## Density of ZnTe (wurtzite) as a function of pressure

Goal: find the pressure at which the density of ZnTe (wurtzite) reaches 5.91 g/cm³, within 0.03 g/cm³. Calculations with WC in SIESTA 5.4.2 are used to answer this. Runs can be done at 0, 2, 4 and 6 GPa only.

Run 1, at 0 GPa, comes out at 5.74 g/cm³. Because pressure raises the density, a value that is too low means stepping toward 4 GPa. Result: 6.10 g/cm³. A straight line through the last two runs reaches the target near 1.9 GPa. The nearest available setting is 2 GPa, which gives 5.93 g/cm³. Close enough to 5.91 g/cm³. Done after three runs.